Among 11 crystals of space group Cm, I searched for one with a density of 7.525 g/cm³, within 0.200 g/cm³. The calculations used PBEsol in the unnamed code, one candidate per run. The mean atomic mass is already known for each candidate. Here it is:

```
candidate,mean atomic mass (u)
CdHg3Se4,128.8
AlIn2BAs4,70.9
Al5InN6,27.8
Al2CoPd6,83.5
In3Ag5Se4,100.0
In4AsP3,78.4
Zn3Al2SnO8,35.5
CdCu2SiSeS3,55.3
Si2Sn,58.3
Si9GeC2,29.1
Ta3WSi4Ge4,94.1
```

For crystals of space group Cm, earlier results link the two properties. Those with a higher mean atomic mass mostly have a higher density. I picked candidates on that basis.

In4AsP3 came first. Its density is 4.997 g/cm³. This falls short. In3Ag5Se4 has a higher mean atomic mass, 100.0 u, so I tried it next. It gives 7.281 g/cm³. The value is too low. Next came CdHg3Se4, with a higher mean atomic mass of 128.8 u. That gives 7.454 g/cm³. That settles it, after three runs in total.